## Locating the strain along [100] under uniaxial stress at which ZnGa2S4 (I-4) attains a required uniaxial stress

The aim here is to find the strain along [100] under uniaxial stress for which ZnGa2S4 (I-4) has a uniaxial stress of 0.239 GPa, to within 0.050 GPa. Calculations were carried out with VASP at the PBEsol level. Runs are available at -1, -0.5, +0.5 and +1 % and at no other settings.

The initial setting of −0.5 % results in −0.240 GPa.

The value obtained so far is too low. Since more stretching needs more tensile stress, the next run was made at +0.5 %, which gives 0.246 GPa. This meets the target within the tolerance, and the search is therefore complete.